This section locates the share of Rb replaced by K at which the calculated band gap of RbNaTe (half-Heusler) equals 2.448 eV, within 0.009 eV. All runs use r2SCAN in GPAW 26.7.0. The crystal structures were relaxed beforehand with PBEsol. Runs can be carried out only at 0, 25, 75 and 100 %, with no intermediate settings.

At 25 %, the initial calculation yields 2.479 eV. This is too high, and one run does not show which direction lowers it. A second run at 0 % gives 2.446 eV.

This lies within the tolerance, and the search ends after two runs. An interpolation between runs gives about 1.5 % for exactly 2.448 eV.